Among 11 crystals of space group R3m, we look for one with a maximum zone-centre phonon frequency without LO shift of 289 cm⁻¹ ± 20 cm⁻¹. Candidates are calculated one by one with PET-OMat-S in UPET.

Earlier calculations give the mean nearest-neighbour distance of each candidate:

| candidate | mean nearest-neighbour distance (Å) |
|---|---|
| TaVC2 | 2.00 |
| AlCuBrN | 2.06 |
| Cu3Ag2BrCl4 | 2.41 |
| Mg2Zn3SeS4 | 2.40 |
| Y2Ni2BiSb | 2.75 |
| GeSnN2 | 1.97 |
| B4As2PN | 1.87 |
| Si2Ge7Sn | 2.48 |
| Al4GaSb2As3 | 2.52 |
| Al2Au2C3 | 2.02 |
| BaHfPCl | 2.77 |

Earlier results for crystals of space group R3m show that those with a larger mean nearest-neighbour distance mostly have a lower maximum zone-centre phonon frequency without LO shift. This guides the choice. Starting with Si2Ge7Sn, the calculation gives 380 cm⁻¹. The value exceeds the target, so the choice moves to a larger mean nearest-neighbour distance. Al4GaSb2As3 (2.52 Å) gives 357 cm⁻¹. Since the value is too high, the next candidate has a larger mean nearest-neighbour distance: Y2Ni2BiSb, with 2.75 Å. Result: 191 cm⁻¹. All three runs are done, and none gives the wanted crystal. By the search rule and the results, its mean nearest-neighbour distance should be between 2.52 Å and 2.75 Å, but no untried candidate falls there. The closest result was 357 cm⁻¹, for Al4GaSb2As3.